For TiAl6W (P4/mmm), we look for the biaxial strain in the (001) plane that brings the volume per atom to 15.08 Å³, allowing a tolerance of 0.03 Å³. Each run is a calculation with PBE in GPAW 26.7.0. We should keep in mind that runs can only be made at the following settings: -2.4, -1.6, -0.8 and 0 %.

We begin at 0 % and obtain 15.46 Å³.

The value so far is too high. Since stretching a crystal usually gives it more volume, the next setting should lie on the side this indicates, and so we take -0.8 %, which gives 15.27 Å³.

From a linear estimate based on the last two runs, the target should lie near -1.60 %. The run at -1.6 %, as close as the settings allow, gives 15.07 Å³.

This is within the tolerance, and the search is complete after three runs.

For reference, all of these runs are collected here in the order they were carried out.

```json
[
  {"strain (%)": 0, "volume per atom (Å³)": 15.46},
  {"strain (%)": -0.8, "volume per atom (Å³)": 15.27},
  {"strain (%)": -1.6, "volume per atom (Å³)": 15.07}
]
```